This search determines the pressure that brings the minimum direct gap of CdSe (wurtzite) to 0.566 eV, within 0.005 eV. Calculations use PBEsol and are performed in VASP. Runs are available only at the following settings: 0, 1, 2 and 3 GPa.

Run 1, at 0 GPa: 0.531 eV.

The initial run, at the outermost available setting, gave a value that is too low. One side of the range is left. 2 GPa is tried next and yields 0.603 eV.

A straight line through the two most recent results crosses the target at approximately 1.0 GPa. Calculated at 1 GPa: 0.569 eV.

This value lies within the tolerance around the target of 0.566 eV, so the search stops here.

Summary of all runs, in the order carried out:

```
pressure (GPa)	minimum direct gap (eV)
0	0.531
2	0.603
1	0.569
```